The task is to find the share of Ca replaced by Pb that brings the entropy at 298 K of Ca (fcc) to 58 J/(K·mol of atoms), within 2 J/(K·mol of atoms). Each run is a calculation with PBEsol in VASP. Only the settings 0, 50, 75 and 100 % can be computed. Values between them are not available.

The first setting is 75 %. It gives 52 J/(K·mol of atoms). This is too low. One run does not show which way to go. A second run is therefore made at 50 %. It gives 47 J/(K·mol of atoms).

The result moved further from the target. The next setting, 100 %, lies on the other side. There the value is 62 J/(K·mol of atoms). Neither 75 % nor 100 % gives a result within the tolerance, although the target of 58 J/(K·mol of atoms) lies between them. No other setting lies in between. The closest result is 62 J/(K·mol of atoms), from 100 %. A straight line between the two points meets the target near 90 %.